Finding the pressure that gives Sc2Al3B3N8 (Pm) the wanted lattice parameter a

The aim here is to find the pressure at which Sc2Al3B3N8 (Pm) has a lattice parameter a of 5.4471 Å, within 0.0020 Å. The calculations use PBEsol in VASP. The available runs cover 0, 2, 4 and 8 GPa, and nothing in between or beyond.

We start at 4 GPa, which gives 5.4265 Å.

The value so far is too low. Since pressure usually shortens the lattice parameters, the next setting to try is 0 GPa, which gives 5.4482 Å.

That result is within the tolerance, which ends the search.

An interpolation between the runs puts the exact value of 5.4471 Å at about 0.20 GPa.